The question addressed is which biaxial strain in the (001) plane brings the mean nearest-neighbour distance of Ti5Nb (Pmm2) to 2.6813 Å, within 0.0030 Å. Answers are obtained from PBE calculations carried out in CP2K 2026.2. Calculations are available only at the following settings: -3, -2, -1 and 0 %.

The initial setting is -1 %. This gives 2.6987 Å. So far the value is too high. It is known that stretching a crystal usually moves its atoms apart. The search therefore moves to -3 %, and the result is 2.6614 Å. A linear estimate from the last two runs places the target near -1.9 %. The closest setting available is -2 %, which yields 2.6796 Å. The target of 2.6813 Å is thereby met within the tolerance, and the search stops here.